The question is which pressure gives Zr2HfGeO8 (P-4m2) a band gap of 1.342 eV, with a tolerance of 0.010 eV. Runs with PBEsol in GPAW settle it. We can run the calculation only at 0, 4, 8, 12 and 16 GPa.

We start the search at 8 GPa, which gives 1.221 eV.
This value is too low, and one run does not tell us which way to go, so we add a second run at 12 GPa. It gives 1.286 eV.
The last two runs, joined by a straight line, point to roughly 15.4 GPa. We choose 16 GPa, the nearest available setting, and find 1.336 eV.
With this value inside the tolerance, the search stops. It takes three runs in all.